## Searching crystals of space group P4/mmm for a target shear modulus

Using r2SCAN in the unnamed code, we go through 10 crystals of space group P4/mmm one by one, looking for a shear modulus of 136 GPa within 5 GPa. For each candidate, the mean nearest-neighbour distance from earlier calculations is as follows.

\begin{tabular}{lr}
\hline
candidate & mean nearest-neighbour distance (Å) \\
\hline
CuIr2W & 2.6527 \\
TiTaCN & 2.1785 \\
Al2NiRu & 2.5391 \\
Sc2InN3 & 2.2489 \\
ZnCo2Si & 2.3710 \\
GeSnPb2Se4 & 3.0133 \\
TiTa3Ru2 & 2.7460 \\
GaAlN2 & 2.0665 \\
Sr2Ti2O5 & 2.1233 \\
Ti2TaNbC4 & 2.1875 \\
\hline
\end{tabular}

For crystals of space group P4/mmm, earlier calculations suggest that the mean nearest-neighbour distance and the shear modulus tend to move in opposite directions: a larger mean nearest-neighbour distance mostly means a lower shear modulus. That guides which candidate to try.

To start, we calculate TiTaCN and get 206 GPa.

The value lies above the target, and Al2NiRu, whose mean nearest-neighbour distance of 2.5391 Å is larger, is tried next. The result is 114 GPa.

A straight line through the last two results puts the target at a mean nearest-neighbour distance of about 2.4529 Å. Of the candidates left, ZnCo2Si comes nearest (2.3710 Å), and it gives 90 GPa.

The step to ZnCo2Si went against expectations and away from the target. The mean nearest-neighbour distance alone does not decide the outcome, and we continue from here. Since the value is too low, we pick Ti2TaNbC4, whose mean nearest-neighbour distance is smaller at 2.1875 Å. The result is 223 GPa.

From a straight line through the last two results, the target lies at a mean nearest-neighbour distance of about 2.3075 Å. The best match left is Sc2InN3, with 2.2489 Å, and it gives 138 GPa.

That matches the target of 136 GPa, and the search ends after five runs.